Runs with PBE in SIESTA 5.4.2 were used to locate the biaxial strain in the (100) plane at which the volume per atom of MnO2 (rutile) equals 9.36 Å³ to within 0.01 Å³. We can run the calculations at -1.5, -1, -0.5 and 0 % and at no other setting.

I started at −1.5 %, which gives 9.32 Å³. So far the value is too low. The next setting follows from the fact that stretching a crystal usually gives it more volume, which points to −0.5 %. Its result is 9.39 Å³. A straight line through the last two runs reaches the target at about −0.93 %. The nearest available setting is −1 %, which gives 9.36 Å³. That is within the tolerance, so the search stops here.